**Screening crystals of four elements for a given longitudinal speed of sound**

The aim of this search is a longitudinal speed of sound of 3.084 km/s within 0.070 km/s among 11 crystals of four elements. The longitudinal speed of sound of each candidate was calculated individually with Stillinger-Weber in LAMMPS.

For reference, the candidates and their volume per atom, known from earlier calculations, are:

```
candidate           volume per atom (Å³)
Cd4TeSeS2 (I-4)                     27.6
Cd2Hg3Te2Se3 (R3m)                  30.2
Zn3Cd3Se5S (P3m1)                   24.7
Hg4Te2SeS (Cm)                      29.9
Cd4TeSeS2 (P3m1)                    27.6
Zn5HgSe2S4 (Cm)                     21.8
Zn6Te2SeS3 (Pmm2)                   23.3
ZnCd2Hg3Te6 (Cm)                    32.8
Zn12Te10SeS (P1)                    27.1
Zn5Cd5Te8S2 (Cm)                    29.1
Hg5TeSeS3 (R3m)                     27.2
```

For crystals of four elements, earlier calculations show that the longitudinal speed of sound mostly falls as the volume per atom rises: a larger volume per atom usually comes with a lower longitudinal speed of sound. This guided my choice.

1. The first candidate is Cd2Hg3Te2Se3, whose longitudinal speed of sound comes out as 3.184 km/s.
2. To bring the result down, I turned to ZnCd2Hg3Te6, which has a larger volume per atom of 32.8 Å³. Its result is 3.098 km/s.

With this result, the crystal meets the target value 3.084 km/s, and no further candidates were needed.